Runs with r2SCAN in VASP 6.6.1 are used to pin down the thickness of a film with (0001) faces at which the density of states near the Fermi level of VSi2 (P6_422) equals 0.853 states/eV per atom, to within 0.010 states/eV per atom. These runs used structures relaxed previously with PBEsol. We can run at 6.3, 8.4, 10.5 and 12.6 Å and at no other settings.

Starting at 8.4 Å, the result is 0.910 states/eV per atom. Too high so far. A second run at 6.3 Å is needed to see which way to move. Result: 0.979 states/eV per atom. The change was in the wrong direction, so 10.5 Å, on the opposite side, is tried next. It gives 0.853 states/eV per atom. Inside the tolerance, so no further runs are needed. Three runs in all.